Task: among 12 crystals that contain gallium, find one with a minimum direct gap of 2.8 eV, within 0.2 eV. Method: PBE0@PBE. Program: GPAW 26.7.0. One candidate per run. The structures used here come from a relaxation with PBEsol. That step came first. The candidates, with their known mean atomic mass:

| candidate | structure | mean atomic mass (u) |
|---|---|---|
| AlGaInAs3 | Cm | 73 |
| AlGaIn2O6 | R3 | 42 |
| GaInAsP | Pmm2 | 73 |
| TaGaO4 | I4_1/amd | 52 |
| GaAlN2 | R-3m | 31 |
| Al2GaInN4 | P-42m | 37 |
| GaInHgSe4 | Aem2 | 100 |
| YGa4InN6 | P3m1 | 47 |
| GaInO3 | R-3 | 47 |
| Mg2Al3GaO8 | Cm | 23 |
| Al3GaO6 | Pm | 25 |
| Ga3AsP2 | P-4m2 | 58 |

Guide for the search: in earlier results for crystals that contain gallium, the minimum direct gap is mostly smaller where the mean atomic mass is higher.

1. GaInHgSe4 is calculated first. The minimum direct gap is 1.8 eV.
2. The result is too low. Next is a crystal with a lower mean atomic mass: AlGaInAs3, with 73 u. It gives 1.9 eV.
3. Below the target. Next candidate: Ga3AsP2, with a lower mean atomic mass of 58 u. Result: 2.7 eV.

It meets the target of 2.8 eV within the tolerance. The search stops after three runs.